Crystals of space group P1: finding a crystal by its Debye temperature

Among 9 crystals of space group P1, find one with a Debye temperature of 457.4 K to within 10.0 K. Each candidate needs its own SevenNet-l3i5 calculation in SevenNet 0.13.0.

Below is the volume per atom for each candidate. These values come from earlier calculations.

| candidate | volume per atom (Å³) |
|---|---|
| Al2GaInSbP3 | 24.4 |
| ZrTiSi2N4O2 | 14.9 |
| ScGaSiGeO7 | 11.7 |
| HfSiGe2N4O2 | 15.1 |
| La9Pd4Pt2 | 28.3 |
| Al3GaTeSeS2 | 26.8 |
| TaSbO5 | 14.1 |
| Mg4Zr2SiGeN8 | 13.1 |
| Al3Ga3PN5 | 12.4 |

Among crystals of space group P1, a larger volume per atom mostly goes with a lower Debye temperature. We use this to choose the next candidate. The first candidate is Al3Ga3PN5. Its Debye temperature comes out at 580.4 K. Too high. The next candidate should have a larger volume per atom. We take HfSiGe2N4O2 (15.1 Å³), which gives 396.5 K. Drawing a straight line through the last two results suggests a volume per atom of about 14.2 Å³. Next is TaSbO5, which comes nearest with 14.1 Å³. It returns 463.4 K. That is the crystal we wanted. It took three runs.